What share of Mo replaced by W gives Mo3SeS5 (single layer) a lattice parameter a of 5.563 Å, within 0.001 Å? PBE calculations in CP2K provide the answer. The choice is limited to 0, 33.3, 66.7 and 100 %, since runs are possible only there.

At 0 %, the first run gives 5.577 Å. At the first setting, which lies at one end of those available, the value is too high. It follows that the next candidate is 66.7 %. This run gives 5.563 Å. This is within the tolerance, so the search ends after two runs.